At what pressure is the mean nearest-neighbour distance of TiSiO4 (P-3m1) equal to 1.650 Å, within 0.002 Å? Rigid-ion Morse calculations in LAMMPS 22 Jul 2025 give the answer. The search is limited to 0, 2, 4, 6 and 8 GPa, as runs at other settings are not possible.

First run: 0 GPa, result 1.675 Å. 4 GPa comes next, because pressure usually brings the atoms closer together and the value so far is too high. It gives 1.658 Å. A straight line through the two latest runs points to about 5.9 GPa. The run at 6 GPa, closest to it, gives 1.651 Å. That result is close enough to 1.650 Å. The search stops after three runs.